We looked for the biaxial strain in its plane that brings the film height of WMo3O12 (single layer) to 6.30 Å (tolerance 0.02 Å), calculating with PBE in GPAW. Only -2, -1, 0, +1 and +2 % can be used as settings for the runs.

Starting at 0 %, we obtain 6.40 Å. That is too high, and one run does not show which way to go, so we tried -2 % next, which gives 6.62 Å.

Drawing a straight line through the last two results suggests about +0.9 %. The nearest setting we can use is +1 %, giving 6.31 Å. Close enough to 6.30 Å, so the search is complete.